At what pressure does the lattice parameter c of ZnPt (P4/mmm) reach 3.44 Å, within 0.01 Å? Calculations with PBEsol in VASP 6.6.1 are used to answer this. Calculations are available only at 0, 2.5, 5 and 7.5 GPa.

The first run, at 0 GPa, gives 3.47 Å. Given that pressure usually shortens the lattice parameters and that the present value is too high, the next run uses 2.5 GPa. Its result is 3.46 Å.

The last two runs, joined by a straight line, point to about 7.5 GPa. At 7.5 GPa, the nearest available setting, the result is 3.42 Å. A linear estimate from the last two runs places the target near 5.0 GPa. The closest setting that can be run is 5 GPa, and it gives 3.44 Å. The result lies within the tolerance, so the search stops here.

All runs from this section are summarized below in chronological order.

```
pressure (GPa)	c (Å)
0	3.47
2.5	3.46
7.5	3.42
5	3.44
```